# A search of crystals that contain sulfur for a given density

Calculations with PBE in GPAW 26.7.0 are used to search 9 crystals that contain sulfur for one with a density of 4.533 g/cm³, within 0.100 g/cm³. Only one candidate is calculated at a time. The search is guided by the mean atomic mass, which is known for each candidate and given in the table below.

```
candidate          mean atomic mass (u)
InAuS2 (P3m1)                      94.0
TaAg3Te2S2 (Cmm2)                 103.0
CsGaTeS (Cc)                       90.6
Sr2TiIrS6 (I4/m)                   60.8
Cd2Hg2SeS3 (Pmm2)                 100.1
Fe4Te7S (R3)                       95.7
Sb2CS (R3m)                        71.9
MgS (rock salt)                    28.2
NaLiNbSbS6 (R3)                    43.7
```

For crystals that contain sulfur, earlier results indicate that the density is mostly higher where the mean atomic mass is higher. This trend is used in choosing the next candidate. The first candidate is Sb2CS, and its density is found to be 5.698 g/cm³. A value above the target calls for a crystal with a lower mean atomic mass. The choice falls on Sr2TiIrS6 (60.8 u), which yields 4.828 g/cm³. The value lies above the target. A candidate with a lower mean atomic mass is therefore needed, and NaLiNbSbS6, with 43.7 u, is calculated, giving 2.855 g/cm³. On the basis of the results obtained and the rule used to guide the search, the required crystal is expected to have a mean atomic mass between 43.7 u and 60.8 u. None of the candidates not yet calculated falls within this interval. The closest value found is that of Sr2TiIrS6, 4.828 g/cm³, and the search is therefore ended after three runs.